We have 14 crystals of two elements and want one with a minimum direct gap of 1.30 eV, give or take 0.10 eV. The minimum direct gap is calculated with HSE06, using the unnamed code, for one crystal at a time. Before starting, it helps to look at what is already known. The mean nearest-neighbour distance of each candidate has been calculated before and is given below.

| candidate | structure | mean nearest-neighbour distance (Å) |
|---|---|---|
| Na3P | ReO3 type | 2.739 |
| Ga2O3 | C2/m | 1.863 |
| GeC | Iba2 | 1.761 |
| SrO2 | I4/mmm | 1.846 |
| SnO2 | I-42d | 1.932 |
| Cu3P | ReO3 type | 2.203 |
| SiO2 | rutile | 1.756 |
| TiO2 | P4_2/mnm | 1.938 |
| Y2Se3 | P-3m1 | 2.834 |
| SiGe5 | Imm2 | 2.423 |
| ZnP2 | Pna2_1 | 2.238 |
| BaSi2 | Pnma | 2.726 |
| ZnO2 | Pa-3 | 1.670 |
| SnS | Pnma | 2.622 |

Earlier results for crystals of two elements suggest a trend: a larger mean nearest-neighbour distance usually comes with a smaller minimum direct gap. The choice of candidates follows this trend.

1. We start with ZnO2. Its minimum direct gap is 4.63 eV.
2. That is too high, so we turn to a crystal with a larger mean nearest-neighbour distance: SiGe5, with 2.423 Å. It gives 1.26 eV.

That is within the tolerance, so this crystal is the one we wanted.